To find the strain along [110] under uniaxial stress at which NbRu (P4/mmm) has a volume per atom of 15.377 Å³, within 0.008 Å³, a series of PBEsol calculations was run in VASP 6.6.1. Only the settings -2.4, -1.2, 0, +1.2 and +2.4 % were available for the runs.

We start at 0 %, where the calculation yields 15.448 Å³.
At this point the result is too high. It is known that stretching a crystal usually gives it more volume. This points the search toward −1.2 %, where the value is 15.410 Å³.
A straight line through the last two runs reaches the target at about −2.2 %. The nearest available setting is −2.4 %, which gives 15.376 Å³.
The result lies within the tolerance, and the search is complete after three runs.